Screening crystals that contain aluminium for a target band gap

Among 12 crystals that contain aluminium, we search for one with a band gap of 2.60 eV, within 0.20 eV. Candidates are calculated one at a time with PBEsol in the unnamed code.

Earlier calculations provide the volumes per atom below for the candidates.

| candidate | volume per atom (Å³) |
|---|---|
| Al3Ga5N8 (Cm) | 11.03 |
| Al2GaN3 (Cm) | 10.77 |
| AlGa3O6 (R3) | 9.41 |
| Zr5Al4 (P6_3/mcm) | 19.35 |
| AlNi2 (P-3m1) | 11.19 |
| Sc5Al11N16 (P1) | 11.52 |
| AlHO2 (Pnnm) | 6.93 |
| AlGa7N8 (P3m1) | 11.26 |
| Al2Pt (antifluorite) | 17.09 |
| AlPt (CsCl type) | 14.33 |
| AlN (R-3m) | 8.27 |
| Al3Ni (Pnma) | 14.36 |

For crystals that contain aluminium, earlier results show that a larger volume per atom mostly goes with a smaller band gap, and the choice of candidates follows this.

The first candidate is AlGa7N8, with a band gap of 2.14 eV.

The value is below the target. A candidate with a smaller volume per atom, Al2GaN3 at 10.77 Å³, gives 3.26 eV.

Too high, so we move to a larger volume per atom: AlNi2, with 11.19 Å³, gives 0.00 eV.

This is too low, so a crystal with a smaller volume per atom is next: Al3Ga5N8, at 11.03 Å³. It gives 2.63 eV.

This is within tolerance of the target, 2.60 eV, so this crystal is the one sought. The search took four runs.